The aim was to identify the pressure at which Nb2Ru9Mo (P4/mmm) has a lattice parameter a of 3.8477 Å, within 0.0010 Å. To this end, r2SCAN calculations were carried out with GPAW 26.7.0. No runs are possible at settings other than 0, 2, 4 and 6 GPa.

A value of 3.8565 Å resulted from the initial run at 0 GPa.
The value obtained so far was too high. Since pressure usually shortens the lattice parameters, the search moved to 4 GPa, which gave 3.8396 Å.
The target is reached at about 2.1 GPa according to a straight line through the last two results. At 2 GPa, the closest available setting, 3.8479 Å was found.
This is within the tolerance, and the search was therefore ended.

A complete list of the runs, given in the order of execution, is provided in the table below.

```
pressure (GPa)   a (Å)
0               3.8565
4               3.8396
2               3.8479
```